A screen of crystals that contain silver by density

Which of 12 crystals that contain silver has a density of 5.09 g/cm³, within 0.20 g/cm³? The density is calculated for one candidate at a time, with PET-MAD-S 1.6 in UPET 0.3.1. Each candidate is listed here with its mean atomic mass, which needs no new calculation.

| candidate | structure | mean atomic mass (u) |
|---|---|---|
| La4Cu2AgHgSb8 | I-42m | 123 |
| ZnAg6Sn | Pmm2 | 104 |
| YAgGe | P-62m | 90 |
| CuAg3Sb4S8 | Pm | 71 |
| In2CuAgSe2S2 | P-4 | 78 |
| TiAlAgRu | I-4m2 | 71 |
| Li2CuAgF4 | P-3m1 | 33 |
| AgInTe2 | R-3m | 119 |
| ZnAg3 | Cu3Au type | 97 |
| LiAlAg2 | Pm-3m | 62 |
| Ca6Ag6SbAsP4 | P-6 | 67 |
| La2CuAgSb4 | P-4m2 | 117 |

Among crystals that contain silver, a higher mean atomic mass mostly goes with a higher density, according to earlier results. The search uses this to choose the next candidate. We start with La2CuAgSb4, which gives 7.53 g/cm³. This is too high, so a crystal with a lower mean atomic mass is tried next: In2CuAgSe2S2, whose mean atomic mass is 78 u. It gives 5.29 g/cm³. With 5.29 g/cm³, In2CuAgSe2S2 meets the target, after two runs in all.